## Search over share of S replaced by Te for a target density of Zn4SeS3 (Amm2)

The target was a density of 4.81 g/cm³, within 0.06 g/cm³, for Zn4SeS3 (Amm2), to be reached by choosing the share of S replaced by Te. The calculations were done with Stillinger-Weber in LAMMPS 22 Jul 2025. Only 0, 33.3, 66.7 and 100 % were available as settings for the runs.

The first calculation was done at 66.7 % and gave 5.23 g/cm³.
The result lay above the target, and a second point was needed to find the direction. At 33.3 % the value was 4.82 g/cm³.
This met the target within the tolerance. In all, two runs were made.